### Tuning the mean nearest-neighbour distance of WSiGe (I4mm) by biaxial strain in the (001) plane

This search determines the biaxial strain in the (001) plane that brings the mean nearest-neighbour distance of WSiGe (I4mm) to 2.6203 Å, within 0.0020 Å. Calculations use PBEsol and are performed in CP2K. Runs are available only at the following settings: -3, -2, -1 and 0 %.

Run 1, at 0 %: 2.6378 Å. The current result is too high. It is known that stretching a crystal usually moves its atoms apart. Accordingly, -2 % is chosen next. Result: 2.6214 Å. The result agrees with the target of 2.6203 Å within the tolerance. The search is complete after two runs.